We now ask at which biaxial strain in the (001) plane the volume per atom of WMo (CsCl type) reaches 15.480 Å³, to within 0.030 Å³, and we answer this with calculations using TPSS in VASP 6.6.1. The only settings at which we can run the calculation are -1, 0, +1 and +2 %.

Starting at 0 %, we obtain 15.674 Å³.

So far the result is too high. Physics tells us that stretching a crystal usually gives it more volume, and following that hint we move to -1 %, where the value comes out at 15.480 Å³.

That falls within the tolerance, so no further runs are needed, and the search is complete after two runs.